We seek a crystal among 10 crystals of the Cu3Au type with a longitudinal speed of sound of 2.613 km/s, within 0.100 km/s. The longitudinal speed of sound is computed for one candidate at a time. The calculations use PBEsol in VASP. The volume per atom of every candidate is known from earlier calculations. It is shown below.

| candidate | volume per atom (Å³) |
|---|---|
| Au3Pb | 19.576 |
| NbRh3 | 14.199 |
| VPd3 | 14.121 |
| Zn3Ni | 12.470 |
| AgAu3 | 16.855 |
| GaPt3 | 14.709 |
| TaFe3 | 11.925 |
| NbCo3 | 11.500 |
| TaRu3 | 14.320 |
| NbIr3 | 14.629 |

For crystals of the Cu3Au type, volumes per atom and longitudinal speeds of sound mostly move in opposite directions in earlier results. So a larger volume per atom points to a lower longitudinal speed of sound. The choice follows this rule.

TaFe3 is calculated first. Its longitudinal speed of sound is 5.465 km/s. This is too high. So a crystal with a larger volume per atom comes next. That is AgAu3, with a volume per atom of 16.855 Å³. It gives 3.419 km/s. A straight line through the last two results puts the target at a volume per atom of about 18.797 Å³. Among those left, Au3Pb comes nearest, at 19.576 Å³. It gives 2.641 km/s. The result meets 2.613 km/s. So this crystal is the answer.